The target is a density of 3.83 g/cm³ for Mg5TeSe4 (I4/m), within 0.06 g/cm³. The setting to vary is share of Se replaced by S. Each run uses PET-OMAD-S in UPET 0.3.1. The settings at which a calculation may be performed are restricted to 0, 25, 50, 75 and 100 %.

The first run is at 25 %. It gives 4.14 g/cm³. This is too high. One run does not show which way to go. So the second run is at 75 %. It gives 3.58 g/cm³.

A linear estimate puts the target near 53 %. The nearest setting available is 50 %. There the result is 3.87 g/cm³. This result is within the tolerance. In total the search used three runs.